# Step by step: reaching a chosen band gap in AlGa2InO6 (Cm) by changing the biaxial strain in the (010) plane

Using HSE06@PBE in GPAW 26.7.0, we calculate the band gap of AlGa2InO6 (Cm) at several settings of the biaxial strain in the (010) plane, looking for the one that gives 3.76 eV within 0.02 eV. The structures used here were relaxed beforehand with PBEsol, another method. Runs are available at -1.5, -0.75, 0, +0.75 and +1.5 % and at no other settings.

Our starting point is 0 %, which gives 3.61 eV.

This falls short of the target. To find out which way to move, we make a second run at -1.5 %, which gives 3.75 eV.

That is within the tolerance, and no further runs are needed.